## Density among crystals of space group P6_3/mcm

Among 14 crystals of space group P6_3/mcm, one is sought whose density equals 5.8 g/cm³ to within 0.2 g/cm³. Candidates are calculated in turn with PBE, using Quantum ESPRESSO 7.5. Each candidate is listed below with its mean atomic mass, a quantity already known:

<table>
<tr><th>candidate</th><th>mean atomic mass (u)</th></tr>
<tr><td>La5Pb3</td><td>164.52</td></tr>
<tr><td>La5Sn3</td><td>131.33</td></tr>
<tr><td>Li2CS3</td><td>20.35</td></tr>
<tr><td>Sc5Ge3</td><td>55.33</td></tr>
<tr><td>Sc5PtSb3</td><td>87.24</td></tr>
<tr><td>Zr5Bi3Sb</td><td>133.87</td></tr>
<tr><td>Nb5P6</td><td>59.12</td></tr>
<tr><td>Ta5N6</td><td>89.89</td></tr>
<tr><td>Li2Se3C</td><td>43.80</td></tr>
<tr><td>Mo5Si3</td><td>70.50</td></tr>
<tr><td>Sc5NiSb3</td><td>72.08</td></tr>
<tr><td>Ba3N</td><td>106.50</td></tr>
<tr><td>La5Ge3</td><td>114.05</td></tr>
<tr><td>Sc5Sn3</td><td>72.61</td></tr>
</table>

For crystals of space group P6_3/mcm, previous results indicate that the density is mostly higher where the mean atomic mass is higher. The choice of the next candidate is based on this trend.

Starting with Sc5PtSb3, one obtains a density of 6.7 g/cm³. This is too high, so a crystal with a lower mean atomic mass is taken next: Sc5NiSb3, whose mean atomic mass is 72.08 u. It gives 5.6 g/cm³. The search thus ends with this crystal, whose value matches the target of 5.8 g/cm³ within the tolerance.